Among 13 crystals that contain tin, we are looking for an elastic constant C12 of 105.27 GPa, within 5.00 GPa, calculating one candidate after another with SevenNet-0 in SevenNet.

Here is the volume per atom of every candidate, as found in earlier calculations.

| candidate | volume per atom (Å³) |
|---|---|
| MgIn2SnO6 (P-6m2) | 13.10 |
| SnO2 (P3_221) | 17.68 |
| SnPb2S3 (P-3m1) | 26.39 |
| Cd2SnSe3 (P-3m1) | 25.10 |
| GaAgSn2O6 (R3) | 12.32 |
| CdSnF4 (R-3m) | 15.20 |
| Si3Sn (R3m) | 23.45 |
| LiSn2BiO6 (R3) | 13.01 |
| BaHf2SnO6 (P4/mmm) | 14.54 |
| MgAg4Sn (F-43m) | 20.50 |
| BaSnCO (P3m1) | 20.34 |
| SnO2 (I4_1/amd) | 14.24 |
| In2CdSnO6 (P-6m2) | 14.24 |

We lean on earlier results for crystals that contain tin, in which a larger volume per atom mostly goes together with a lower elastic constant C12.

The search opens with BaSnCO. Its elastic constant C12 is 54.15 GPa. Since we fell short, the next candidate is BaHf2SnO6, whose volume per atom is smaller at 14.54 Å³. It comes out at 106.68 GPa. This is the one we were looking for, found after two runs.